# Biaxial strain in the (001) plane required for a target density in La2YAl3O9 (Cmmm)

To find the biaxial strain in the (001) plane giving La2YAl3O9 (Cmmm) a density of 6.064 g/cm³ (tolerance 0.009 g/cm³), a series of SevenNet-0 calculations was run in SevenNet. Settings other than 0, +0.8, +1.6 and +2.4 % cannot be run.

At +2.4 %, the calculated value is 5.885 g/cm³. The current result is too low. Since stretching a crystal usually lowers its density, the next run uses +0.8 %, on the side this indicates. It gives 6.001 g/cm³. A linear estimate from the last two points puts the target near -0.07 %. The run at 0 %, the closest available setting, gives 6.059 g/cm³. The deviation from the target is within the tolerance, which ends the search.